This search asks which of 13 crystals that contain antimony reaches an effective hole mass of 2.508 mₑ, within 0.060 mₑ. We use LAK in VASP and calculate one candidate at a time.

We begin with what earlier calculations tell us: the band gap of every candidate, shown in the table below.

```
candidate     structure  band gap (eV)
Cs2AgSbCl6        Fm-3m            1.9
Al2SbAs           P-4m2            1.3
B3SbO6               C2            4.5
PbSb2O6           P-31m            2.9
AlGa6Sb7           Imm2            0.4
BaMg2Sb2          P-3m1            1.3
CsZnSb            P-6m2            0.7
AlSb        zinc blende            1.7
AlSb           wurtzite            1.4
K3SbS4            I-43m            2.8
Sr2BiSbO6          C2/m            2.9
GaBSbP             P3m1            1.1
Na3SbS4           I-43m            2.7
```

To choose among the candidates, we relied on a trend seen in earlier results for crystals that contain antimony: a larger band gap mostly goes with a larger effective hole mass. The first candidate is Sr2BiSbO6, and its effective hole mass comes out as 1.065 mₑ. The result is below the target. Following the rule of thumb, we turn to a larger band gap and try B3SbO6 (4.5 eV), which gives 2.469 mₑ. This crystal fulfils the target of 2.508 mₑ. It is the one we were looking for, found after two runs.